Calculations with PBEsol in VASP were used to establish the pressure at which Mg2ScPO2 (I4/mmm) attained a mean nearest-neighbour distance of 2.097 Å, with a tolerance of 0.006 Å. The grid of settings comprised 0, 4, 8 and 16 GPa only.

A first calculation was made at 0 GPa and gave 2.149 Å. The run so far had given a value that was too high. The next setting, 8 GPa, was taken on the side indicated because pressure usually brings the atoms closer together. It yielded 2.109 Å. The change was in the right direction but insufficient. Continuing to 16 GPa gave 2.077 Å. No setting met the tolerance. The target of 2.097 Å lay between the results for 8 GPa and 16 GPa, which are neighbouring settings, but neither result was close enough. The closer one was 8 GPa, with 2.109 Å. Linear interpolation between the two results placed the target at about 11.0 GPa.